**On the biaxial strain in the (0001) plane required for a prescribed band gap of HfZn2GeO6 (R3)**

At which biaxial strain in the (0001) plane does the band gap of HfZn2GeO6 (R3) attain 2.746 eV, within a tolerance of 0.010 eV? This question is addressed by PBEsol calculations in SIESTA 5.4.2. Calculations could be carried out only at -0.8, 0, +0.8 and +1.6 %.

We begin at 0 %, which gives 2.818 eV. The result exceeds the target. As the direction of the dependence is not yet known, a further run at +0.8 % is performed, yielding 2.740 eV. This value lies within the tolerance, and the search therefore ends after two runs.